Among 14 crystals that contain nickel, a crystal with a minimum optical phonon frequency of 167 cm⁻¹, within 5 cm⁻¹, is sought. The candidates are calculated individually with PBEsol in VASP. Each candidate is listed below together with its known mean atomic mass.

| candidate | structure | mean atomic mass (u) |
|---|---|---|
| AlNi3 | Fm-3m | 50.77 |
| NiRuSiGe | Pmn2_1 | 65.12 |
| NiB | NiAs type | 34.75 |
| Al3Ni2Ru | P4/mmm | 49.90 |
| In2Ni3Ag | P6/mmm | 85.60 |
| Fe2Ni3Pt | P4/mmm | 80.47 |
| NiPt2W | P4/mmm | 158.17 |
| NiPtSiGe | Pmc2_1 | 88.62 |
| NiPdSiGe | Pmn2_1 | 66.46 |
| ZnCdNiSn | P3m1 | 88.80 |
| NiIrSi2 | P4mm | 76.77 |
| CrNi3 | P-6m2 | 57.02 |
| Hf2NiPtGe2 | R3m | 126.00 |
| Zn2NiAu | Heusler | 96.61 |

Earlier results for crystals that contain nickel show that those with a higher mean atomic mass mostly have a lower minimum optical phonon frequency. This relation guides the choice of the next candidate.

The first result, for CrNi3, is 102 cm⁻¹.

The last value being too low, NiB follows, with a lower mean atomic mass of 34.75 u. It returns 210 cm⁻¹.

A straight line through the last two results puts the target at a mean atomic mass of about 43.62 u. Of the remaining candidates, Al3Ni2Ru comes closest (49.90 u), and it gives 133 cm⁻¹.

The search is concluded without success. On the evidence so far, and following the rule that directed the search, a mean atomic mass between 34.75 u and 49.90 u would be required. No candidate yet untried lies in that interval. The result nearest to it was 133 cm⁻¹, obtained for Al3Ni2Ru.